Tuning the density of Y2TaNbO8 (C2) by adjusting the biaxial strain in the (010) plane

Our target is a density of 6.23 g/cm³ for Y2TaNbO8 (C2), within 0.01 g/cm³, and the setting to vary is the biaxial strain in the (010) plane. Each run is a MACE-MPA-0 calculation in MACE. The calculations can only be run at a fixed set of settings, however: 0, +0.75, +1.5 and +2.25 %.

We begin at 0 %, which yields 6.29 g/cm³. So far the value is too high. Since stretching a crystal usually lowers its density, the next setting to try is +1.5 %, which gives 6.18 g/cm³. A linear estimate from the last two runs points to roughly +0.82 %, so the next run is at +0.75 %, the nearest available, giving 6.23 g/cm³. That is within the tolerance, so the search stops here.